Among 8 crystals of space group Imm2 that contain antimony, a crystal is sought with a Young's modulus of 138.7 GPa, within a tolerance of 1.0 GPa. The Young's modulus of each candidate is calculated in turn with PBEsol, using the unnamed plane-wave code. The candidates, together with their formation energies from earlier calculations, are listed below.

| candidate | formation energy (eV/atom) |
|---|---|
| Ga3SbAsP | −0.233 |
| In5Sb2P3 | −0.124 |
| Al5Sb2As3 | −0.290 |
| In5SbAs4 | −0.161 |
| Al3SbAsP | −0.333 |
| NaLi2Lu3Rh3Sb3 | −0.739 |
| In2BSb3 | 0.206 |
| In3SbAsP | −0.126 |

For crystals of space group Imm2 that contain antimony, earlier results suggest that a higher formation energy usually accompanies a lower Young's modulus, and the candidates are chosen with this in mind. The first candidate is Ga3SbAsP, for which the Young's modulus comes out as 100.5 GPa. This result is too low, so a crystal with a lower formation energy is taken next: NaLi2Lu3Rh3Sb3, with a formation energy of −0.739 eV/atom. It gives 139.3 GPa. This crystal thus satisfies the criterion, and the search ends here.